**Finding the strain along [001] under uniaxial stress that gives C (diamond) the wanted isotopically pure lattice thermal conductivity at 300 K**

Task: find the strain along [001] under uniaxial stress at which the isotopically pure lattice thermal conductivity at 300 K of C (diamond) reaches 3050.7 W/(m K), within 10.0 W/(m K). We answer this with PBEsol calculations in GPAW 26.7.0. You can run the calculation at -0.8, 0, +0.8 and +1.6 %, but at no other setting.

At +0.8 %, the first run gives 3154.3 W/(m K). Too high. With only one run, the direction is unknown. So we try 0 % next and get 3257.1 W/(m K). A linear estimate from the last two runs gives about +1.61 %. The nearest setting available is +1.6 %. There we get 3055.7 W/(m K). This lies within the tolerance. The search took three runs.